Which of 10 films with (001) faces that contain tin had a work function of 4.25 eV, within 0.03 eV? We calculated one candidate after another with PBEsol in SIESTA 5.4.2.

From earlier calculations, the candidates had the following values of mean nearest-neighbour distance:

| candidate | crystal structure | film | mean nearest-neighbour distance (Å) |
|---|---|---|---|
| CuAuSn(001) | I4/mmm | 19.4 Å | 2.696 |
| Sn(001) | fcc | 9.5 Å | 3.258 |
| AgAu2Sn(001) | Cmcm | 12.3 Å | 2.915 |
| Ti3AlGaSn(001) | – | 14 Å, Sn at the surface | 2.751 |
| Au3Sn8Bi4(001) | – | 10 Å, Bi at the surface | 2.825 |
| AuSn4(001) | Ccce | 10.0 Å | 2.795 |
| BaSn(001) | Cmcm | 9.5 Å | 3.266 |
| Cu2AuSn(001) | Cmcm | 8.8 Å | 2.695 |
| Au3Pd4Sn8(001) | – | 10 Å, Pd at the surface | 2.639 |
| Au3Sn8Sb4(001) | – | 10 Å, Sb at the surface | 2.823 |

Earlier results for films with (001) faces that contain tin showed that those with a larger mean nearest-neighbour distance mostly had a smaller work function, and this guided the choice.

We started with CuAuSn(001), which gave 4.54 eV.

Too high: the next choice was AuSn4(001), whose mean nearest-neighbour distance was larger at 2.795 Å. The result was 4.24 eV.

It met the target of 4.25 eV, so no further crystals were examined.